# Which strain along [001] under uniaxial stress gives WSe3 (P4/mbm) the minimum direct gap I want

At which strain along [001] under uniaxial stress does the minimum direct gap of WSe3 (P4/mbm) reach 0.557 eV, within 0.008 eV? I answered this with optB88-vdW calculations in CP2K 2026.2. Before these calculations, the structures had been relaxed with r2SCAN+D3(BJ). I have -3, -2, -1 and 0 % to choose from when setting up runs, and nothing in between.

At 0 % the result is 0.610 eV.
Since the starting setting was already an extreme one and the result was too high, I could only move in one direction. The next run, with -1 %, gives 0.561 eV.
This lies within the tolerance, which ends the search after two runs.